The question is which of 11 crystals of space group P-4m2 that contain tellurium has an elastic constant C11 of 83 GPa, within 3 GPa. The elastic constant C11 is calculated for one candidate at a time with Stillinger-Weber in LAMMPS 22 Jul 2025.

For each candidate we already have the mean nearest-neighbour distance from earlier calculations:

```
candidate   mean nearest-neighbour distance (Å)
Hg4TeSeS2                                2.5897
Cd2TeSe                                  2.6824
ZnCd2HgTe4                               2.7464
Zn2TeS                                   2.4557
Cd6Te5S                                  2.7457
HgZnTe2                                  2.6894
Hg2TeSe                                  2.6857
ZnCdTe2                                  2.6936
Zn6Te5S                                  2.5777
Zn6Te3SeS2                               2.4771
Zn2TeSe                                  2.5212
```

For crystals of space group P-4m2 that contain tellurium, earlier results show that those with a larger mean nearest-neighbour distance mostly have a lower elastic constant C11. That helps decide which candidate to try next.

The first candidate is ZnCd2HgTe4, with an elastic constant C11 of 75 GPa. That is too low, so the next candidate should have a smaller mean nearest-neighbour distance: Cd6Te5S, with 2.7457 Å. It gives 76 GPa. Too low, so the next choice is ZnCdTe2, whose mean nearest-neighbour distance is smaller at 2.6936 Å. The result is 82 GPa. This crystal matches the target within tolerance, which ends the search.